## Finding the biaxial strain in the (0001) plane at which MoSnS4 (P-6m2) reaches a chosen in-plane stress

The aim here is to find the biaxial strain in the (0001) plane at which the in-plane stress of MoSnS4 (P-6m2) reaches -6.41 GPa, within 0.60 GPa. This is done with calculations using r2SCAN+rVV10 in VASP. Calculations can only be carried out at the following settings: -2.4, -1.2, +1.2 and +2.4 %.

The value at +1.2 %, the first setting tried, is 2.88 GPa. Because more stretching needs more tensile stress, and the value at this point is too high, it makes sense to move to -2.4 %. This run gave -6.67 GPa. This meets the target of -6.41 GPa within the tolerance, and the search ends. Interpolation between the runs gives about -2.30 % as the setting for exactly -6.41 GPa.